Problem: at which biaxial strain in the (110) plane does the mean nearest-neighbour distance of In2AsP (P-4m2) reach 2.6002 Å, to within 0.0008 Å? This is answered by calculations with GFN1-xTB in tblite. The runs are restricted to -1, 0, +1 and +2 %, and no other settings are available.

A first calculation at -1 % yields 2.5893 Å. The current result is too low. Given that stretching a crystal usually moves its atoms apart, 0 % is the sensible next choice, and it yields 2.5947 Å. A linear estimate from the last two runs puts the target near +1.0 %. We take the closest setting, +1 %, and obtain 2.6003 Å. That is close enough to the target, so we stop here.